We want to know at which strain along [0001] under uniaxial stress the density of CrFeO3 (R-3) comes to 5.138 g/cm³, allowing 0.005 g/cm³ either way. PBE calculations in VASP will tell us. The settings you can choose from are -2.4, -1.2, 0, +1.2 and +2.4 %, and nothing in between can be run.

At 0 %, the first calculation gives 5.165 g/cm³.
The current value is too high. We know that stretching a crystal usually lowers its density. That points to +1.2 % as the next setting, and it gives 5.137 g/cm³.
We are within the tolerance now, so the search stops here after two runs.
For exactly 5.138 g/cm³, interpolating between the runs gives a setting of about +1.16 %.